Among 14 crystals that contain tin, we search for one whose mean nearest-neighbour distance equals 1.82 Å to within 0.04 Å. Each candidate is calculated in turn with PBEsol in Quantum ESPRESSO. Each candidate's mean atomic mass, known beforehand, appears in the table below.

| candidate | structure | mean atomic mass (u) |
|---|---|---|
| Cs2GeSnI6 | P4/m | 121.86 |
| SnSiO4 | Cmmm | 35.13 |
| CaSnS2 | R-3m | 55.73 |
| BaSnSO2 | P4/mmm | 64.02 |
| HfSn2O6 | I4/mmm | 56.88 |
| BaSnS3 | P6_3/mmc | 70.44 |
| Nb2SnO6 | P-3m1 | 44.50 |
| ZnSnAs2 | I-42d | 83.48 |
| FeRu2Sn | Heusler | 94.17 |
| CuPd2Sn | P-6m2 | 98.77 |
| Zr3Sn | Pm-3n | 98.10 |
| Ti2SnPb3O9 | P4/mmm | 65.34 |
| Sn2TeSe | R-3m | 111.00 |
| MgSnN2 | R-3m | 42.76 |

For crystals that contain tin, earlier results indicate that the mean nearest-neighbour distance is mostly larger where the mean atomic mass is higher. This relation helps in choosing which candidate to try.

Starting with Nb2SnO6, we obtain a mean nearest-neighbour distance of 2.06 Å. Being above the target, this result leads us to SnSiO4, which has a lower mean atomic mass of 35.13 u. The calculation returns 1.84 Å. Since this result falls within the tolerance, this is the crystal that was sought, found after two runs.